Crystals that contain germanium selected by longitudinal speed of sound

Which of 12 crystals that contain germanium has a longitudinal speed of sound of 5.8 km/s, to within 0.1 km/s? The longitudinal speed of sound is obtained candidate by candidate from PET-OMat-S calculations in UPET 0.3.1. The following table gives the known mean atomic mass of every candidate.

```
candidate	mean atomic mass (u)
Zn2AuPdGe2 (R3m)	96.57
LiFe3Co3SiGe3 (R3m)	54.30
Si5Ge5Sn2 (P3m1)	61.75
Si7Ge (Pm)	33.65
NbWSi3Ge (P4mm)	72.27
ZrSi3Ge2N8 (R-3m)	30.91
Fe6SiGeSn (P-6)	61.61
Mn8Co4Si3Ge (P-43m)	52.01
Si13Ge (R3m)	31.27
Ta3Co3RuGe (R3)	111.67
Li2Ga2SiGe (P-4m2)	42.34
Ge2SnN4 (Pm)	45.71
```

Earlier calculations on crystals that contain germanium indicate that mean atomic mass and longitudinal speed of sound mostly move in opposite directions: a higher mean atomic mass usually accompanies a lower longitudinal speed of sound. The candidates are chosen accordingly. Ta3Co3RuGe is taken first and gives 4.4 km/s. Since the result is too low, Zn2AuPdGe2 is chosen next for its lower mean atomic mass (96.57 u). Its calculation yields 3.4 km/s. With Zn2AuPdGe2, the result moves away from the target, which shows that the mean atomic mass is not all that counts. The search is continued. Since the result is too low, Fe6SiGeSn is chosen next for its lower mean atomic mass (61.61 u). Its calculation yields 4.8 km/s. Following a straight line through the two most recent results leads to a mean atomic mass near 36.64 u. The next candidate is therefore Si7Ge, at 33.65 u, giving 7.8 km/s. By a linear estimate, the target corresponds to a mean atomic mass of about 52.29 u. Mn8Co4Si3Ge, whose mean atomic mass of 52.01 u is nearest among the remaining candidates, yields 6.7 km/s. A result above the target calls for a crystal with a higher mean atomic mass. The next candidate, LiFe3Co3SiGe3 (54.30 u), gives 5.8 km/s. This crystal thus meets the target of 5.8 km/s within the tolerance and ends the search after six runs.